Which of 11 crystals of the WC type has a minimum optical phonon frequency of 553 cm⁻¹, within 20 cm⁻¹? We answer this by calculating the minimum optical phonon frequency of one candidate after another with PBE in SIESTA.

For each candidate, the mean atomic mass is available in advance, as listed below.

| candidate | mean atomic mass (u) |
|---|---|
| MoC | 54 |
| NbC | 52 |
| CrN | 33 |
| MoN | 55 |
| WP | 107 |
| TaCu | 122 |
| WN | 99 |
| WC | 98 |
| TaN | 97 |
| NbN | 53 |
| NbCu | 78 |

Among crystals of the WC type, a higher mean atomic mass mostly goes with a lower minimum optical phonon frequency, according to earlier results. The search uses this trend.

For TaN, the first candidate, the minimum optical phonon frequency comes out as 516 cm⁻¹. Since the result falls short of the target, the next candidate has a lower mean atomic mass. This is NbCu (78 u), which gives 116 cm⁻¹. The result for NbCu does not follow the expected trend and moves away from the target. The mean atomic mass is therefore not the sole influence, and further candidates are calculated. Being below the target, the result calls for a lower mean atomic mass. The next candidate, CrN at 33 u, gives 558 cm⁻¹. This crystal meets the target, and no further candidates are examined.